We are looking among 11 crystals of space group P2_1/c for one with a Debye temperature of 281.9 K, give or take 10.0 K. Candidates are calculated one by one with PET-OMAD-S in UPET. Earlier calculations give the following mean nearest-neighbour distance for each candidate.

```
candidate  mean nearest-neighbour distance (Å)
TiMoN                                    2.021
Pt5Te4                                   2.578
Pd2SiGe                                  2.454
ZrSnO4                                   2.068
RuP4                                     2.216
PdPtAs4                                  2.453
LiScTe4                                  2.821
ZrSe2                                    2.665
TaInSe2S2                                2.482
OsP4                                     2.217
CdP4                                     2.275
```

The choice is guided by earlier results for crystals of space group P2_1/c, where a larger mean nearest-neighbour distance usually came with a lower Debye temperature. The first candidate is Pd2SiGe, and its Debye temperature comes out at 329.0 K. Above target, so on to TaInSe2S2, where the mean nearest-neighbour distance is larger (2.482 Å). It gives 291.2 K. This is the crystal we were looking for, so the search stops after two runs.